# Pressure as a route to a target lattice parameter a in VW3Si4Ge4 (Imm2)

At what pressure does the lattice parameter a of VW3Si4Ge4 (Imm2) reach 4.6034 Å within 0.0030 Å? Runs with PBE in GPAW settle this. Calculations are available only at 0, 2.5, 5 and 7.5 GPa, so the answer must be chosen from these settings.

Starting at 0 GPa gives 4.6236 Å. The value so far is too high. Since pressure usually shortens the lattice parameters, the next run uses 5 GPa, which gives 4.5827 Å.

A linear estimate from the last two results puts the target at about 2.5 GPa, so the run is made at 2.5 GPa, the closest setting available, and gives 4.6025 Å. The result is within the tolerance, which ends the search after three runs.